For AlB3As4 (Imm2), the pressure is sought at which the density equals 5.016 g/cm³ within a tolerance of 0.010 g/cm³. The density is calculated with LDA using CP2K 2026.2. Calculations are available only at 0, 1.5, 3 and 4.5 GPa.

A first calculation at 0 GPa yields 4.877 g/cm³.

Because pressure raises the density, a value that is too low points to 1.5 GPa as the next setting. This run gives 4.950 g/cm³.

A linear estimate from the last two runs places the target at about 2.9 GPa. The run is made at 3 GPa, the nearest available setting, and gives 5.019 g/cm³.

This lies within the tolerance, and no further runs are required.